This brief records a search for the pressure that brings the volume per atom of Ta2O5 (Pmmn) to 13.75 Å³, to within 0.04 Å³, using SevenNet-0 as implemented in SevenNet. The runs were restricted to 0, 3, 6 and 12 GPa, and no other settings can be evaluated.

A first calculation is made at 0 GPa, with the result 14.16 Å³. At this stage the result is too high. It is known that pressure lowers the volume per atom. The search therefore moves to 3 GPa, where the value is 13.95 Å³. The straight line through the previous two results meets the target at about 5.9 GPa. Taking the nearest available setting, 6 GPa, the value obtained is 13.77 Å³. This meets the target within the tolerance. The search concludes after three runs.